Search among 13 crystals that contain aluminium for a refractive index of 1.998, tolerance 0.030. Method: PBE in VASP 6.6.1, one candidate per run.

From earlier calculations, the minimum direct gap of every candidate is known. It is listed below.

| candidate | structure | minimum direct gap (eV) |
|---|---|---|
| AlF3 | R-3c | 7.6 |
| AlNO4 | I-4 | 6.2 |
| LiAlO2 | R3m | 5.4 |
| Y2AlGaO6 | R-3 | 4.7 |
| LaYAl2O6 | R32 | 4.6 |
| Al2InN3 | Cmc2_1 | 2.2 |
| CaHfAl2O6 | R32 | 3.9 |
| LuAlO3 | R-3c | 5.1 |
| BaHfAl2O6 | R32 | 3.2 |
| Mg2TaAlO6 | P4/mmm | 2.5 |
| Al5GaP6 | P3m1 | 2.1 |
| LaLuAl2O6 | R32 | 5.0 |
| Ba2TaAlO6 | P4/mmm | 1.4 |

Earlier results on crystals that contain aluminium are used here. In that group, the refractive index is mostly lower where the minimum direct gap is larger. First candidate: LiAlO2. Its refractive index is 1.728. Too low. We choose CaHfAl2O6, with a smaller minimum direct gap of 3.9 eV. It gives 2.081. The last two results, on a straight line, point to a minimum direct gap of about 4.3 eV. LaYAl2O6 (4.6 eV) is nearest and gives 2.111. LaYAl2O6 went the wrong way. So the minimum direct gap is not all that counts. We go on. With the last value too high, LuAlO3 is taken next, as its minimum direct gap (5.1 eV) is larger. The calculation yields 2.018. This is the crystal that was looked for. The search ends after four runs.